### Finding the share of Se replaced by S that gives SbSeI (Pnma) a wanted formation energy

For SbSeI (Pnma) I look for the share of Se replaced by S that brings the formation energy to -0.5079 eV/atom within 0.0030 eV/atom. The runs are PET-OMat-S+D3(BJ) calculations done in UPET. Calculations can be done at 0, 25, 50, 75 and 100 % and at no other settings.

I start at 25 % and obtain -0.4945 eV/atom. This lies too high, but from one point I cannot tell which way the setting should move. A second run at 75 % gives -0.5273 eV/atom. A linear estimate from the last two runs puts the target near 45 %. I run at 50 %, the closest available setting, and get -0.5084 eV/atom. The result falls inside the tolerance, and I stop the search at this point.

Below, in order of execution, are all the runs covered in this entry.

| share replaced (%) | formation energy (eV/atom) |
|---|---|
| 25 | -0.4945 |
| 75 | -0.5273 |
| 50 | -0.5084 |